At which strain along [0001] under uniaxial stress does the density of ScTlSe2 (R-3m) come to 6.52 g/cm³, within 0.01 g/cm³? Calculations with r2SCAN in VASP are used to answer this. Calculations are available only at the following settings: -3.6, -2.4, -1.2 and 0 %.

At 0 %, the first run yields 6.45 g/cm³. Because stretching a crystal usually lowers its density, a value that is too low points the search towards -1.2 %, where the result is 6.49 g/cm³. Drawing a straight line through the last two results gives about -2.1 % for the target. The run is made at -2.4 %, the nearest available setting, and yields 6.52 g/cm³. As this falls within the tolerance, the search is complete.